Goal: find a crystal among 11 crystals that contain fluorine with an elastic constant C44 of 15.0 GPa ± 1.0 GPa. Each candidate gets its own PET-MAD-S 1.6 run in UPET. The table lists the formation energy of each candidate, known from previous calculations.

| candidate | formation energy (eV/atom) |
|---|---|
| Mg2MoP2F (P-6m2) | -1.1564 |
| Ca3AsF3 (Pm-3m) | -2.8203 |
| Hg3NF3 (Pm-3m) | -0.6414 |
| Ca3PF3 (Pm-3m) | -2.8843 |
| BaLiGaF6 (P312) | -3.4609 |
| Li4CuAsF3 (P6/mmm) | -1.8058 |
| CsTlF2 (P4/mmm) | -2.3404 |
| Ca2NF (P-3m1) | -2.1770 |
| CaPbF4 (R-3m) | -3.4094 |
| Ca3NF3 (Pm-3m) | -3.1252 |
| CsKClF (P4/mmm) | -2.4205 |

Guide for the choice: in earlier results for crystals that contain fluorine, those with a higher formation energy mostly have a lower elastic constant C44.

1. Candidate 1 is Mg2MoP2F, with an elastic constant C44 of 18.6 GPa.
2. Too high. Going to a higher formation energy, I picked Hg3NF3 (-0.6414 eV/atom), which gives 15.4 GPa.

This result fits, so this crystal is the answer and the search ends.